To find which of 15 crystals of space group P3m1 that contain sulfur reaches a band gap of 1.127 eV (within 0.090 eV), I calculated candidates one after the other using LDA in VASP.

Each candidate's mean atomic mass was known in advance:

```
candidate   mean atomic mass (u)
Cd3TeS2                    88.16
Mg3SeS2                    36.00
CdZnS2                     60.48
Mg2TeS                     52.07
Zr2TeSeS2                  75.52
Hg3SeS2                   124.14
Cd6SeS5                    76.14
Cu8SeS7                    50.73
WMoSe3S                    91.46
PtSn2Se2S4                 79.85
HfSeS                      96.51
MgZn5S6                    45.30
ZnCd3S4                    66.36
WSnSeS3                    79.62
In4Se3S                    91.03
```

Earlier results for crystals of space group P3m1 that contain sulfur show that those with a higher mean atomic mass mostly have a smaller band gap, so I used that to guide the choice.

In4Se3S came first and gave 0.298 eV. To bring the value up, I chose ZnCd3S4, with a lower mean atomic mass of 66.36 u, and it gave 1.114 eV. Since this is within the tolerance, this crystal is the answer, found after two runs.